We want to find the pressure at which Ni6Ge2P (P-62m) has a volume per atom of 11.101 Å³, give or take 0.020 Å³. To find it, we run PBEsol calculations in Quantum ESPRESSO. The available settings are limited to 0, 2, 4 and 6 GPa.

We start at 0 GPa and get 11.356 Å³.
Our current value is too high, and pressure lowers the volume per atom. The search therefore moves to 4 GPa, which gives 11.141 Å³.
The change helped but fell short, so we continue in the same direction to 6 GPa, which yields 11.042 Å³.
The target of 11.101 Å³ sits between the results for 4 GPa and 6 GPa, two neighbouring settings, but neither comes within the tolerance. The search therefore ends with no setting found. The closer result belongs to 4 GPa at 11.141 Å³, and a straight line between the two gives about 4.8 GPa as the point where the target would be met.